Matching a wanted band gap within a set of crystals that contain potassium

The target is a band gap of 0.76 eV, within 0.07 eV. There are 10 crystals that contain potassium to choose from. Each is calculated in turn with optB88-vdW in VASP. The structures used here were relaxed with PBEsol before these calculations were made.

All candidates have a known mean atomic mass. The table gives these values.

```
candidate  structure  mean atomic mass (u)
K2TaNbO6          Pm                 44.80
KInPI            R3m                 77.95
KNaSeO4        P-3m1                 29.29
CsK3S6            Cm                 44.26
RbKPb2I6      P4/mmm                130.04
CsK3Se5S          P1                 67.71
KLiTe         P4/nmm                 57.88
CsK3Se6           Cm                 72.40
KSrHfBiO6      F-43m                 61.02
CsKPb2I6      P4/mmm                134.78
```

We choose candidates using a trend in earlier results for crystals that contain potassium. In these, the band gap is mostly smaller when the mean atomic mass is higher.

First, CsK3Se5S is calculated. The result is 0.84 eV. Too high. A crystal with a higher mean atomic mass is next. CsK3Se6 has 72.40 u and gives 0.76 eV. The result is close enough to the target of 0.76 eV. This crystal is the answer, found after two runs.